# The density of CoGe (C2/m) as a function of biaxial strain in the (001) plane

At what biaxial strain in the (001) plane would the density of CoGe (C2/m) reach 8.107 g/cm³, within 0.030 g/cm³? Calculations with PET-MAD-S 1.6 in UPET 0.3.1 were used to find out. Only a fixed set of settings was available for the simulations: 0, +1.5, +3 and +4.5 %.

The first run, at +4.5 %, gave 7.931 g/cm³.

The value so far was too low. Since stretching a crystal usually lowers its density, the next run used +3 %, which gave 8.095 g/cm³. The value was within the tolerance of the target, which ended the search after two runs.